The task is to find, among 10 films that contain oxygen, a crystal whose electron affinity is 0.660 eV to within 0.090 eV. Candidates are computed one by one with r2SCAN in GPAW. We already have the band gap for each candidate from previous calculations:

```json
[
  {"candidate": "Si2N2O(110)", "crystal structure": "Cmc2_1", "film": "18.9 Å", "band gap (eV)": 4.40},
  {"candidate": "YVO4(001)", "crystal structure": "I4_1/a", "film": "8.3 Å", "band gap (eV)": 3.09},
  {"candidate": "MgSiO3(0001)", "crystal structure": "R-3", "film": "9.1 Å", "band gap (eV)": 4.55},
  {"candidate": "HfTiO4(100)", "crystal structure": "Pmma", "film": "3.9 Å", "band gap (eV)": 3.18},
  {"candidate": "HfNbNO3(100)", "crystal structure": "P2_1", "film": "5.0 Å", "band gap (eV)": 2.71},
  {"candidate": "Na3In2CoO6(010)", "crystal structure": "C2/m", "film": "9.4 Å", "band gap (eV)": 1.07},
  {"candidate": "TaRhO4(110)", "crystal structure": "I4_1md", "film": "7.1 Å", "band gap (eV)": 0.73},
  {"candidate": "CdO(001)", "crystal structure": "rock salt", "film": "9.4 Å", "band gap (eV)": 0.24},
  {"candidate": "GeSnO4(100)", "crystal structure": "I-4m2", "film": "5.8 Å", "band gap (eV)": 1.78},
  {"candidate": "CaMoO4(001)", "crystal structure": "I4_1/a", "film": "8.5 Å", "band gap (eV)": 3.70}
]
```

We choose with a rule drawn from earlier results for films that contain oxygen: a larger band gap mostly means a smaller electron affinity.

The search begins with CaMoO4(001), which gives 4.037 eV. Too high. The next candidate, MgSiO3(0001), has a larger band gap (4.55 eV) and gives 0.651 eV. So this crystal is the answer, matching 0.660 eV closely enough.